Search among films that contain titanium for a target density of states near the Fermi level

Candidates are taken from 9 films that contain titanium and calculated one by one with VASP at the PBE level, until one has a density of states near the Fermi level within 0.030 states/eV per atom of 0.805 states/eV per atom.

Earlier calculations give the following mean nearest-neighbour distance for each candidate.

| candidate | crystal structure | film | mean nearest-neighbour distance (Å) |
|---|---|---|---|
| TiCuSb(10-10) | P6_3/mmc | 7.8 Å | 2.6657 |
| HfTiMo2(001) | – | 10 Å, Hf at the surface | 2.6663 |
| YTiSi(100) | P4/nmm | 4.0 Å | 2.6707 |
| TiMo(001) | P2_1/m | 10.1 Å | 2.5676 |
| TiCo2Sn(110) | Heusler | 6.5 Å | 2.5212 |
| Ti4Al2CN(10-10) | P-3m1 | 5.3 Å | 2.2180 |
| Ti4Si3Sn(001) | – | 10 Å, Sn at the surface | 2.5323 |
| TiMoGe2(010) | P-6m2 | 7.6 Å | 2.5831 |
| TiTa3(010) | Cmmm | 9.3 Å | 2.7625 |

In earlier results for films that contain titanium, mean nearest-neighbour distance and density of states near the Fermi level mostly rise together: a larger mean nearest-neighbour distance means a higher density of states near the Fermi level. This informs which candidate is tried.

TiMo(001) is calculated first. Result: 1.334 states/eV per atom.

This is too high, so a crystal with a smaller mean nearest-neighbour distance is next: Ti4Al2CN(10-10), with 2.2180 Å. It gives 0.831 states/eV per atom.

The result matches 0.805 states/eV per atom, so this crystal is the one sought. The search ends after two runs.